The strain along [010] under uniaxial stress at which the minimum direct gap of Zr3GeO8 (Pmmm) equals 1.256 eV, to within 0.005 eV, is found by calculations in CP2K with PBE. The geometries come from an earlier relaxation with r2SCAN. Admissible settings: 0, +1, +2 and +3 %. No intermediate values can be computed.

At 0 %, the first run yields 1.291 eV. The first run, made at the end of the available range, gave too high a value. This leaves the settings on one side only. Of these, +1 % is next, and it yields 1.256 eV. The deviation from the target 1.256 eV is within the tolerance. The search ends here.